At which pressure does the bulk modulus of RbCl (rock salt) come to 19.44 GPa, within 0.50 GPa? Calculations with PBEsol in Quantum ESPRESSO are used to answer this. Calculations are available only at the following settings: 0, 0.5, 1 and 2 GPa.

The search starts at 0 GPa, with a result of 16.55 GPa.

The first run used the extreme setting at one end of the available range, and its value was already too low. Only settings on one side of it could therefore raise the value, and the next run used 0.5 GPa, which gave 19.09 GPa. This lies within the tolerance of the target value, and the search ends here.